This search finds the biaxial strain in the (110) plane that gives GaSb (zinc blende) a density of 5.41 g/cm³, within 0.01 g/cm³. Each run is a PBEsol calculation in VASP. Only the settings -1, 0, +1 and +2 % can be computed.

Run one, at 0 %: 5.57 g/cm³. The current value is too high, and stretching a crystal usually lowers its density. This points to +1 % as the next setting. It gives 5.49 g/cm³.

A straight line through the last two runs reaches the target at about +2.0 %. The nearest available setting, +2 %, gives 5.41 g/cm³. The result lies close enough to 5.41 g/cm³, within the tolerance, and the search is complete.